## Finding the pressure that gives InP (zinc blende) a target band gap

This work finds, by PBEsol calculations with VASP, the pressure for which the band gap of InP (zinc blende) equals 0.966 eV to within 0.020 eV. The accessible settings are limited to 0, 1.5, 3 and 6 GPa.

A first calculation at 0 GPa returns 0.566 eV. With the first run at an extreme setting falling short of the target, the search continues only toward the remaining side. At 1.5 GPa, the value is 0.680 eV. Next comes 6 GPa, the setting closest to the linear estimate of about 5.3 GPa. It gives 0.968 eV. Agreement with the target of 0.966 eV is within the tolerance, which concludes the search after three runs.